We want to know at which biaxial strain in the plane normal to [001] the pressure of AgBr (rock salt) comes to 0.11 GPa, allowing a deviation of 0.02 GPa. Calculations with PBE in the unnamed plane-wave code give the answer. Keep in mind that the settings are fixed in advance. Only -3.01, -0.52, -0.36, -0.22 and +2.36 % can be used.

As a starting point, we take -3.01 %. The result is 1.27 GPa. We know that stretching a crystal lowers the pressure in it. With the current value too high, this points to -0.52 % as the next setting, which gives 0.17 GPa.

From the last two runs, a linear estimate gives about -0.38 %. The run at -0.36 %, the nearest setting available, yields 0.12 GPa. This meets the tolerance, and the search finishes.